At which share of Co replaced by Cu does the volume per atom of Co2NiRh (Pmm2) reach 12.06 Å³, to within 0.02 Å³? Calculations with PBE in the unnamed plane-wave code answer this. Calculations are limited to 0, 25, 50, 75 and 100 %.

The first run, at 50 %, gives 12.21 Å³. The value is above the target. With only one run the direction is unclear, so 100 % is tried next, giving 12.34 Å³. Wrong direction. The next run is at 0 %, on the other side, and gives 11.90 Å³. The last two runs, joined by a straight line, point to about 36 %. The run is made at 25 %, the nearest setting, and gives 12.06 Å³. That is within the tolerance, so the search ends here.